Our aim is to tune the share of Ge replaced by Al until the film height of GeSe2 (sheet) equals 3.207 Å within 0.001 Å, with every step computed using SevenNet-l3i5+D3(BJ) in SevenNet. Runs can be made at 0, 8.33, 12.5 and 25 %, but not at values in between or beyond these.

The search opens with a run at 12.5 %, and the result is 3.210 Å. Because the value exceeds the target and one point alone does not reveal the trend, we add a run at 25 %, which yields 3.256 Å.

Turning back to the other side follows from the last step having gone the wrong way. At 8.33 % the result is 3.207 Å. With this result inside the tolerance, the search stops, having taken three runs in total.